Tuning the density of In2AsP (R3m) by varying the biaxial strain in the (10-10) plane

Using VASP 6.6.1 with PBEsol, we search for the biaxial strain in the (10-10) plane at which the density of In2AsP (R3m) equals 5.107 g/cm³ within 0.010 g/cm³. The set of available settings is limited to -1.5, 0, +1.5 and +3 %.

The first run, at 0 %, gives 5.199 g/cm³.
Our value is too high. It is known that stretching a crystal usually lowers its density, so the search continues with +1.5 %. This gives 5.104 g/cm³.
The target of 5.107 g/cm³ is met within the tolerance, and the search ends here.
An interpolation between the runs suggests that the value would be exactly 5.107 g/cm³ at roughly +1.45 %.